Worked exercise: searching crystals of three elements for a given band gap

Calculations with rev-vdW-DF2 in VASP 6.6.1, one candidate at a time, are used to find which of 8 crystals of three elements has a band gap of 2.65 eV, within 0.10 eV. A relaxation with PBEsol preceded these calculations and provided the crystal structures.

For each candidate, the mean atomic mass is known in advance. It is listed here.

```
candidate	structure	mean atomic mass (u)
Li2Nb4O11	C2/m	33.0
Fe9Pd2Pt	P4/mmm	75.9
SiGeO4	Cmmm	27.5
MgZn6O7	R3m	37.8
GaAlN2	P3m1	31.2
GeSb2Te4	I-4m2	118.1
NbAl10W	P312	45.5
Ca2AuN	Cmcm	72.8
```

Since earlier results for crystals of three elements show the band gap mostly falling as the mean atomic mass rises, we choose candidates with this in mind. Starting with Fe9Pd2Pt, we find a band gap of 0.00 eV. The value falls short, which points to a crystal with a lower mean atomic mass. For SiGeO4 (mean atomic mass 27.5 u) the calculation yields 2.98 eV. Drawing a straight line through the last two points, we expect the target near a mean atomic mass of 32.9 u. The closest remaining candidate is Li2Nb4O11, at 33.0 u, which yields 2.71 eV. This crystal meets the requirement, and we stop here after three runs.